A target refractive index among crystals of four elements

This search goes through 13 crystals of four elements to find a refractive index of 1.905, within 0.050. One candidate is calculated at a time, using PBE in the unnamed plane-wave code. Previous calculations provide the band gap for all candidates:

```
candidate,structure,band gap (eV)
Zn4SiGe3N8,P1,1.8
Si4GePbN8,Pm,1.4
RbTlSnF6,P3m1,4.9
ScAlGa2N4,P-42m,2.4
InTlPb2I6,Amm2,2.0
YScGa2N4,Cm,1.3
MgSnB2O6,R-3,3.6
Cs4TiGeCl12,R-3m,2.3
Ba2CaMoO6,I4/m,2.2
Zr2AsP3S12,Pm,1.3
Sc3AlGaN5,R3m,0.8
Sr2SiN2Cl2,C2/m,2.6
K4GeCS6,P-62m,1.6
```

Among crystals of four elements, a larger band gap mostly goes with a lower refractive index, according to earlier results. The search uses this as a guide. First comes Si4GePbN8, with a refractive index of 2.359. Since the value is too high, ScAlGa2N4 is chosen next for its larger band gap, 2.4 eV. It gives 2.456. The rule of thumb fails for ScAlGa2N4, whose result moved away from the target. The band gap is only part of the picture. The search goes on. Since the value is too high, MgSnB2O6 is chosen next for its larger band gap, 3.6 eV. It gives 1.849. That is too low, so the next candidate has a smaller band gap: Sr2SiN2Cl2, with 2.6 eV. It gives 1.882. That matches the target of 1.905, so this is the crystal sought. The search stops here.